Problem: find the share of O replaced by S for which the maximum gap near the Fermi level of BaSnO3 (cubic perovskite) equals 1.33 eV within a tolerance of 0.10 eV. Calculations use r2SCAN in the unnamed plane-wave code. Consider only 0, 4.17, 8.33 and 16.67 %, since runs at any other setting are not possible here.

We begin at 0 % and obtain 1.56 eV. The first value is too high, and it was obtained at an end of the range. Only one direction is left. Setting 4.17 % gives 0.91 eV. The target 1.33 eV is bracketed by the adjacent settings 0 % and 4.17 %, but no setting gives a result within the tolerance. Of the two, 0 % is closer, at 1.56 eV. A linear estimate places the target at about 1.5 %.